We search 9 crystals that contain arsenic for a minimum direct gap of 0.715 eV, within 0.050 eV. Each candidate is calculated in turn with HSE06@PBE in GPAW. Relaxation of the structures was done earlier with PBE, not with the method used here.

The table below gives the known mean atomic mass for each candidate.

| candidate | structure | mean atomic mass (u) |
|---|---|---|
| AlGaBAs3 | P3m1 | 55 |
| BaCd2As2 | P-3m1 | 102 |
| BaCaYAsO6 | F-43m | 44 |
| K2NaAlAs2 | Ibam | 46 |
| Ga5InAs5P | Cm | 72 |
| Ga2AsP | Cm | 61 |
| Al3GaAs2P2 | Pmm2 | 45 |
| Al2Ga2AsP3 | Cm | 45 |
| Li4AsH | I4_1/a | 17 |

Earlier data on crystals that contain arsenic show a trend. A higher mean atomic mass mostly comes with a smaller minimum direct gap.

We start with Al2Ga2AsP3, which gives 1.987 eV. This is too high. A crystal with a higher mean atomic mass is next: Ga5InAs5P, with 72 u. It gives 0.802 eV. The result exceeds the target. We move to BaCd2As2, with a higher mean atomic mass of 102 u, and get 0.699 eV. This is the crystal sought. The search ends after three runs.